At which pressure does Cs2AgSbCl6 (Fm-3m) have an effective hole mass of 0.32 mₑ, to within 0.01 mₑ? Calculations with PW91 in FLEUR are used to answer this. The crystal structures used here had been relaxed beforehand with r2SCAN. The available settings are 0, 2, 4 and 6 GPa, and runs at settings in between are not possible.

Starting at 0 GPa, the calculation gives 0.41 mₑ. Starting from an end setting gave a result that is too high. The search therefore proceeds in the one direction left open, to 2 GPa, where the result is 0.37 mₑ. From the last two runs, a straight line puts the target at about 4.5 GPa. Closest to that is 4 GPa, with a result of 0.34 mₑ. Using a straight line through the two latest results gives about 5.3 GPa, and the run at 6 GPa, the nearest setting, gives 0.32 mₑ. This lies within the tolerance, so the search ends here.